We want the biaxial strain in the (010) plane at which ZrSnO4 (Cmmm) has a band gap of 4.341 eV, to within 0.020 eV, and we find it with HSE06 calculations in VASP 6.6.1. For the geometry, an earlier relaxation with PBEsol was used. The choice is limited to the settings that can actually be calculated, namely -3, -2, -1 and 0 %.

The search opens at 0 %, with a result of 3.869 eV.
The opening run sat at one end of the range of settings, and its value was too low. With only one direction left to explore, we move to -1 %, which produces 4.034 eV.
A linear estimate from the last two runs points to about -2.9 %. The nearest setting we can use is -3 %, and it gives 4.334 eV.
This is close enough to the target of 4.341 eV, and the search stops.